### Crystals that contain calcium: screening by refractive index at 589 nm with excitons

This entry looks for a refractive index at 589 nm with excitons of 1.98, to within 0.01, among 9 crystals that contain calcium, calculating one candidate at a time with G0W0+BSE in VASP. Before these calculations, all crystal structures had been relaxed with r2SCAN. Candidates and their known mean atomic mass:

| candidate | mean atomic mass (u) |
|---|---|
| CaMgC2O6 (R-3) | 18 |
| CaWO4 (I4_1/a) | 48 |
| Ca2MgO3 (P-3m1) | 25 |
| Ca3ZrHfO7 (I4mm) | 42 |
| BaCaSn2O6 (P4/mmm) | 51 |
| BaCaHf2O6 (P4/mmm) | 63 |
| Ca2SeS (P-4m2) | 48 |
| CaMoO4 (I4_1/a) | 33 |
| Ca2ZrTiO6 (P4/mmm) | 32 |

For crystals that contain calcium, past results show a higher mean atomic mass usually together with a higher refractive index at 589 nm with excitons. Candidates are picked accordingly. Ca2SeS is calculated first and gives 2.12. With the value too high, CaMoO4 comes next for its lower mean atomic mass of 33 u, and it gives 1.98. Found it. This crystal meets the tolerance after two runs.